We require a crystal, from 15 crystals that contain antimony, whose transverse speed of sound is 2.724 km/s (tolerance 0.100 km/s). Each candidate is calculated in turn with SIESTA at the LDA level.

Previous calculations provide the mean nearest-neighbour distance for each candidate, as follows.

| candidate | structure | mean nearest-neighbour distance (Å) |
|---|---|---|
| Sn2SbCl | P-6m2 | 3.0613 |
| Mg3Sb | Cu3Au type | 3.1354 |
| ScNiSb | half-Heusler | 2.5918 |
| In4Sb3P | P-43m | 2.6656 |
| TaFeSb | half-Heusler | 2.5345 |
| SnSb | rock salt | 3.0378 |
| GaPb2SbO6 | P4/mmm | 2.1050 |
| NaLi5Sb2 | P3m1 | 2.7201 |
| Na3Sb | P6_3/mmc | 3.0530 |
| Sn2SbI | P-6m2 | 3.1285 |
| Mn2FeSb | F-43m | 2.5339 |
| B2SbAs | P-4m2 | 2.1395 |
| Cs2NbSbO6 | Fm-3m | 2.1941 |
| Ca2MgSbN | P4/mmm | 2.4574 |
| Zr4CoIr3Sb4 | P-43m | 2.6464 |

Among crystals that contain antimony, a larger mean nearest-neighbour distance has generally gone with a lower transverse speed of sound in earlier results, and the search is steered accordingly.

The first calculation, for In4Sb3P, yields 2.010 km/s. This is below the target, so a crystal with a smaller mean nearest-neighbour distance was chosen next: Mn2FeSb, whose mean nearest-neighbour distance is 2.5339 Å. It gives 3.023 km/s. The last two results, joined by a straight line, point to a mean nearest-neighbour distance of about 2.5728 Å. ScNiSb, with 2.5918 Å, is the closest remaining candidate and gives 3.294 km/s. ScNiSb went the wrong way, against the expected trend. Evidently the mean nearest-neighbour distance does not decide the matter alone. Since the value is too high, the search moves to a larger mean nearest-neighbour distance and takes Zr4CoIr3Sb4 (2.6464 Å), which yields 2.773 km/s. That matches the target of 2.724 km/s, so this is the crystal being looked for.